### Finding the pressure at which Ni2PtSi2Ge (Pmm2) reaches a target volume per atom

For Ni2PtSi2Ge (Pmm2), the aim is to find the pressure at which the volume per atom comes to 12.4 Å³, within 0.1 Å³, using PBEsol calculations in VASP. Within this work, runs are possible at 0, 4, 8 and 16 GPa and at no other settings.

With 0 GPa as the first setting, the result is 12.9 Å³. It is known that pressure lowers the volume per atom. With the present value too high, the next run therefore uses 8 GPa, which yields 12.4 Å³. With this value inside the tolerance, the search is complete after two runs.